Finding the strain along [010] under uniaxial stress that gives Nb2O5 (C2/c) a chosen volume per atom

The aim here is to find the strain along [010] under uniaxial stress at which the volume per atom of Nb2O5 (C2/c) reaches 12.89 Å³, to within 0.01 Å³. This was done with calculations using CHGNet 0.3.0 in the chgnet package. It should be said that runs could only be carried out at -1, 0, +1 and +2 %, and no intermediate settings were considered.

I started at 0 %, which gives 12.85 Å³. It is known that stretching a crystal usually gives it more volume. As the result up to this point was too low, this pointed towards +2 %, which gave 12.96 Å³. A straight line through the last two runs reaches the target at about +0.7 %. The nearest available setting is +1 %, which gives 12.90 Å³. This lies close enough to the target of 12.89 Å³, and the search was therefore stopped after three runs.

All the calculations mentioned so far are collected in the table below, in chronological order.

| strain (%) | volume per atom (Å³) |
|---|---|
| 0 | 12.85 |
| 2 | 12.96 |
| 1 | 12.90 |